I looked for an effective hole mass of 0.425 mₑ, within 0.040 mₑ, among 8 crystals that contain sulfur. Each candidate was calculated in turn, using AM05 in SIESTA. From earlier calculations, the candidates have the following minimum direct gaps.

| candidate | structure | minimum direct gap (eV) |
|---|---|---|
| Cs2TaAgS4 | Fddd | 2.684 |
| Zn2CdS3 | P3m1 | 1.633 |
| PbS | rock salt | 0.424 |
| NaS | P-62m | 1.637 |
| CdPbSeS | R3m | 0.929 |
| Be2TeS | P-4m2 | 1.740 |
| Zn4SiS6 | Cc | 1.708 |
| Pb5Te4S | I4/mmm | 0.452 |

The choice follows a trend seen for crystals that contain sulfur: where the minimum direct gap is larger, the effective hole mass is mostly larger too.

1. Cs2TaAgS4 came first, with a result of 1.695 mₑ.
2. The value was too high, so the next candidate needed a smaller minimum direct gap. Pb5Te4S has 0.452 eV. Its result was 0.123 mₑ.
3. A straight line through the two latest results hits the target at a minimum direct gap of about 0.881 eV. The best match left is CdPbSeS, at 0.929 eV, and it gave 0.453 mₑ.

This one fits, so I stopped here.